We search 12 films with (110) faces that contain antimony for a surface energy of 0.45 J/m², with a tolerance of 0.04 J/m², calculating one candidate at a time with PET-OMat-S in UPET.

For each candidate the mean nearest-neighbour distance is known from earlier work, and the values are shown below.

| candidate | crystal structure | film | mean nearest-neighbour distance (Å) |
|---|---|---|---|
| YSb(110) | rock salt | 6.5 Å | 3.0492 |
| TiCoSb(110) | half-Heusler | 8.3 Å | 2.4195 |
| AlNi2Sb(110) | Pmm2 | 9.6 Å | 2.4416 |
| MnPtSb(110) | half-Heusler | 6.6 Å | 2.6265 |
| ZnSnSb2(110) | I-42d | 6.7 Å | 2.7179 |
| SnSb(110) | P4/mmm | 8.7 Å | 2.9529 |
| ScNiSb(110) | half-Heusler | 10.7 Å | 2.5657 |
| IrSbS(110) | Pmn2_1 | 12.1 Å | 2.4400 |
| AlSb(110) | zinc blende | 4.4 Å | 2.6402 |
| Ni3Sn2Sb2(110) | C2/m | 11.4 Å | 2.5509 |
| TaCoSb(110) | half-Heusler | 4.2 Å | 2.4141 |
| GeSnSb2(110) | I-42d | 5.7 Å | 2.7495 |

Among films with (110) faces that contain antimony, a larger mean nearest-neighbour distance has mostly gone with a lower surface energy in earlier results. This helps us decide which candidate to try.

For MnPtSb(110), the first candidate, the calculated surface energy is 0.99 J/m². The value lies above the target, and the next choice is therefore SnSb(110), with a larger mean nearest-neighbour distance of 2.9529 Å. Its result is 0.32 J/m². This is too low, so the next candidate should have a smaller mean nearest-neighbour distance: ZnSnSb2(110), with 2.7179 Å. It gives 0.43 J/m². This is the crystal we were looking for, so the search stops here.